## Finding the share of Ag replaced by Au that gives Ag (fcc) the wanted longitudinal speed of sound

The question for Ag (fcc) is at which share of Ag replaced by Au its longitudinal speed of sound reaches 3.288 km/s, within 0.030 km/s. I am answering it with PBEsol calculations in the unnamed plane-wave code. I have set up calculations at 0, 25, 50, 75 and 100 % only. Settings between these values are not possible.

My first calculation was at 75 %. The result is 3.421 km/s. The result lies above the target. To find out which way to go, I added a run at 50 %, with a result of 3.585 km/s. The linear estimate from the last two runs is about 95 %. At 100 %, the nearest setting I can use, the result is 3.283 km/s. This meets the target within the tolerance, so I concluded the search after three runs.